## Search over pressure for the lattice parameter c of TaCrC2 (P-6m2)

Sought: the pressure that gives TaCrC2 (P-6m2) a lattice parameter c of 4.200 Å ± 0.004 Å. Method: PBE. Program: Quantum ESPRESSO 7.5. Calculations are available only at 0, 5, 10 and 20 GPa.

At 0 GPa, the calculation yields 4.221 Å. The result is too high. The next setting, 10 GPa, was taken on the side indicated by the fact that pressure usually shortens the lattice parameters. It gave 4.179 Å. A straight line through the last two results puts the target near 5.0 GPa. At 5 GPa, the nearest setting available, the value is 4.199 Å. This satisfies the tolerance for the target value 4.200 Å, and the search ends after three runs.